Biaxial strain in the (001) plane and the density of Ba2ZrTiO6 (P4mm)

The biaxial strain in the (001) plane is sought at which the density of Ba2ZrTiO6 (P4mm) comes to 5.821 g/cm³, within 0.020 g/cm³. The density is calculated with PET-MAD-S 1.6 in UPET. Restriction: the setting is limited to -3, -1.5, 0, +1.5 and +3 %.

Starting at 0 %: 6.073 g/cm³.

The value is too high. Given that stretching a crystal usually lowers its density, the appropriate next setting is +3 %. The run with +3 % gives 5.832 g/cm³. The target is 5.821 g/cm³, and this result is within the tolerance. Total: two runs.